### Finding the share of Sr replaced by Ca that gives Sr2BrN (R-3m) a target Debye temperature

For Sr2BrN (R-3m), the Debye temperature should come to 309.88 K, within 6.00 K. Calculations with PET-OMAD-S in UPET 0.3.1 determine the share of Sr replaced by Ca needed. Calculations are available only at the following settings: 0, 25, 50, 75 and 100 %.

The first run, at 75 %, gives 360.77 K. The value is above the target, but the direction is not yet known, so we try 25 %. This gives 308.43 K.

Here the result meets the tolerance, and the search ends. Between the runs, an interpolation places 309.88 K at about 26.4 %.